Which biaxial strain in the (10-10) plane gives Al2GaN3 (P3m1) the wanted minimum direct gap

This search looks for the biaxial strain in the (10-10) plane at which the minimum direct gap of Al2GaN3 (P3m1) comes to 2.973 eV, within 0.020 eV, using PBE+D3(BJ) in ABINIT. Before these calculations, we relax all crystal structures with PBEsol. Our setup supports runs at -0.75, 0, +0.75 and +1.5 % only.

A first run at +0.75 % returns 2.847 eV.

The value lies below the target. A single run gives no direction, so we try +1.5 % next and obtain 2.713 eV.

From a linear estimate on the last two points, the target lies at about +0.04 %. The run at the nearest setting, 0 %, gives 2.981 eV.

This value falls within the tolerance, and the search concludes.